Using the unnamed code with PBE, candidates from 10 crystals that contain indium are calculated one by one until one has an estimated Vickers hardness of 5.2 GPa within 0.3 GPa. Known values of the mean nearest-neighbour distance, from earlier calculations, for each candidate:

```
candidate,structure,mean nearest-neighbour distance (Å)
AlGa2In2Sb5,R3m,2.74
Al3GaIn2P6,P3m1,2.41
Al3GaIn2As6,P3m1,2.51
In3Sb2As,I-4m2,2.79
AlIn2P3,P3m1,2.47
Al3In3Sb2As3P,P31m,2.54
Al3GaIn2N6,P3m1,1.95
Al3GaIn2Sb6,P3m1,2.73
In4PN3,P-43m,2.26
GaInN2,Cm,2.02
```

For crystals that contain indium, a larger mean nearest-neighbour distance has mostly gone with a lower estimated Vickers hardness in earlier results. The choice is guided by that.

The first candidate is In4PN3, and its estimated Vickers hardness comes out as 6.3 GPa.

Above target, so the search moves to a larger mean nearest-neighbour distance: Al3GaIn2P6 at 2.41 Å gives 6.0 GPa.

Since the result exceeds the target, Al3GaIn2As6 follows, with a larger mean nearest-neighbour distance of 2.51 Å, and yields 5.0 GPa.

The search ends here, after three runs: this crystal meets the target, 5.2 GPa.